This search covers 10 crystals of four elements. The target is an elastic constant C12 of 12.4 GPa, within 3.0 GPa. We run PBEsol in VASP for one candidate at a time. For each candidate, the formation energy is known from earlier work. Here are the values.

| candidate | formation energy (eV/atom) |
|---|---|
| Cd2GeSnO6 (R3) | -1.48 |
| Mg2ZnCdO4 (R-3m) | -1.99 |
| Zr4AlSiN2 (P-6m2) | -1.27 |
| SrLiGaP2 (I-4m2) | -0.79 |
| ZnCd2HgSe4 (P-4m2) | -0.48 |
| Mg6TeSe3S2 (P3m1) | -1.19 |
| MgZn2HgS4 (P3m1) | -0.77 |
| SrZnNF (P4/nmm) | -1.61 |
| SrCdSnH2 (P3m1) | -0.34 |
| MgHgTeSe (P3m1) | -0.53 |

This rule holds for crystals of four elements in earlier results: if the formation energy is higher, the elastic constant C12 is mostly lower. It guides the search.

1. We start with Mg6TeSe3S2. Its elastic constant C12 comes out as 40.4 GPa.
2. This is too high. So we pick a crystal with a higher formation energy: SrLiGaP2, with -0.79 eV/atom. It gives 13.8 GPa.

This value is close enough to 12.4 GPa. We have found our crystal.